This workflow looks for the strain along [11-20] under uniaxial stress that brings the volume per atom of ZrN (NiAs type) to 11.608 Å³, allowing a deviation of 0.010 Å³, and answers the question with LDA calculations in VASP. The available settings are -1.5, -0.75, 0, +0.75 and +1.5 %, and runs at any other setting are not possible.

At -1.5 %, the starting point, the result is 11.514 Å³.
The value obtained so far is too low. Because stretching a crystal usually gives it more volume, the search moves to -0.75 %, which gives 11.562 Å³.
Drawing a straight line through the two most recent results puts the target near -0.03 %, so the next run uses the closest available setting, 0 %, and obtains 11.610 Å³.
Since the result falls inside the tolerance, the search is complete after three runs.